### Screening crystals with the rock-salt structure for a target band gap

Among 10 crystals with the rock-salt structure, we look for a band gap of 5.619 eV, within 0.300 eV, and run HSE06@PBE in GPAW on one candidate at a time. The structures come from a prior relaxation with LDA.

The table lists the mean atomic mass of each candidate, which is already known.

\begin{tabular}{lr}
\hline
candidate & mean atomic mass (u) \\
\hline
PbS & 119.6 \\
RbF & 52.2 \\
KF & 29.0 \\
AgI & 117.4 \\
SrO & 51.8 \\
SrSe & 83.3 \\
BaSe & 108.2 \\
NaF & 21.0 \\
LiF & 13.0 \\
BaO & 76.7 \\
\hline
\end{tabular}

Earlier work on crystals with the rock-salt structure shows the band gap mostly falling as the mean atomic mass rises, so candidates with a higher mean atomic mass are expected to have a smaller band gap.

For AgI, the first candidate, we obtain a band gap of 1.357 eV.

The value falls short, so we move to BaO, with a lower mean atomic mass of 76.7 u. It returns 3.380 eV.

A linear estimate from the last two results suggests a mean atomic mass of about 31.7 u. Among those left, KF is nearest, at 29.0 u. Its result is 8.901 eV.

From a linear estimate, the target lies at a mean atomic mass of about 57.4 u. Among the candidates left, RbF is closest with 52.2 u, giving 8.112 eV.

After four runs, the search ends without a match. The results so far and the search rule place the mean atomic mass of the wanted crystal between 52.2 u and 76.7 u, yet none of the untried candidates falls in that range. The closest result belongs to BaO, at 3.380 eV.